The goal was to identify which of 13 crystals of space group Pm has a longitudinal speed of sound of 5.173 km/s to within 0.100 km/s. For this purpose, the longitudinal speed of sound was calculated with MACE-MPA-0 in MACE, one candidate after another.

Values of the mean nearest-neighbour distance for all candidates are available from earlier calculations and are listed below.

```
candidate     mean nearest-neighbour distance (Å)
Pd3PtSi4                                     2.45
Si4GePbN8                                    1.78
SiGePb2O8                                    1.95
Co2Pt2Si3Ge                                  2.37
TiCdH2O4                                     1.45
CoNi5Pd2Si8                                  2.30
AlSb3As2P2                                   2.56
PtIrSiGe                                     2.45
Pt5IrSiGe2                                   2.46
SiGeSn4N8                                    1.90
Ni4Pt4Si5Ge3                                 2.37
Ta2Nb2AsP3                                   2.53
ZrSi2GeO8                                    1.85
```

Earlier results for crystals of space group Pm show that those with a larger mean nearest-neighbour distance mostly have a lower longitudinal speed of sound, and this trend guided the choice among the candidates.

The search started with AlSb3As2P2, whose longitudinal speed of sound comes out as 3.490 km/s. This is below the target, so we turned to a crystal with a smaller mean nearest-neighbour distance, namely CoNi5Pd2Si8 (2.30 Å), which gives 6.259 km/s. The value exceeds the target, and we therefore selected Pt5IrSiGe2, whose mean nearest-neighbour distance of 2.46 Å is larger. Its calculation gives 3.634 km/s. As the value lies below the target, the search continued with Co2Pt2Si3Ge, which has a smaller mean nearest-neighbour distance of 2.37 Å and gives 5.329 km/s. This is above the target, so we turned to a crystal with a larger mean nearest-neighbour distance, namely Pd3PtSi4 (2.45 Å), which gives 5.198 km/s. This candidate is accordingly the crystal in question, which brought the search to an end.